This search asks which pressure gives LaNbO4 (C2/c) a volume per atom of 13.53 Å³, to within 0.05 Å³. Each step is a PBEsol calculation in VASP 6.6.1. Only the settings 0, 4, 8 and 12 GPa are available for calculation.

We start at 4 GPa and obtain 13.16 Å³.

The value so far is too low. Since pressure lowers the volume per atom, the next run moves to 0 GPa, which gives 13.55 Å³.

That meets the target of 13.53 Å³ within the tolerance, so no further runs are needed.

An interpolation between the runs places exactly 13.53 Å³ near 0.21 GPa.